The question here is which biaxial strain in the (0001) plane sets the density of Mg2ZnO3 (P-3m1) to 4.590 g/cm³, within 0.008 g/cm³, and we answer it with PBEsol calculations in SIESTA 5.4.2. The available settings are -0.75, 0, +0.75 and +1.5 %, and no others.

A first calculation at 0 % gives 4.693 g/cm³. So far the result is too high, and stretching a crystal usually lowers its density. The search therefore continues with +1.5 % and obtains 4.591 g/cm³. This is close enough to the target of 4.590 g/cm³, which ends the search after two runs.